We searched for the pressure that brought the density of Ti3Mo2C2N3 (R3m) to 6.88 g/cm³, to within 0.02 g/cm³, using r2SCAN calculations in VASP 6.6.1. Only a fixed set of settings was available for the simulations: 0, 4, 8, 12 and 16 GPa.

At 0 GPa, the starting point, the result was 6.69 g/cm³. The value so far was too low. Since pressure raises the density, the next run used 4 GPa, which gave 6.78 g/cm³. A straight line through the last two runs reached the target at about 8.4 GPa. The nearest available setting was 8 GPa, which gave 6.87 g/cm³. The value was within the tolerance of the target, which ended the search after three runs.